Strain along [001] under uniaxial stress required for a given volume per atom of CrAlFeSb (P2_1)

This search looks for the strain along [001] under uniaxial stress that gives CrAlFeSb (P2_1) a volume per atom of 15.267 Å³, allowing 0.010 Å³. All runs are done in the unnamed code with PBE. The available settings are restricted to -2, -1, 0, +1 and +2 %.

The search starts at 0 %, which gives 15.365 Å³. -2 % is chosen next because the value so far is too high and stretching a crystal usually gives it more volume. It gives 15.238 Å³. Between -2 % and 0 % the value crosses the target. At -1 % the result is 15.294 Å³. The target of 15.267 Å³ lies between the results for -2 % and -1 %, two neighbouring settings, but neither result is within the tolerance. The search ends without a match. The closest result is 15.294 Å³, from -1 %. A straight line between the two results reaches 15.267 Å³ at about -1.5 %.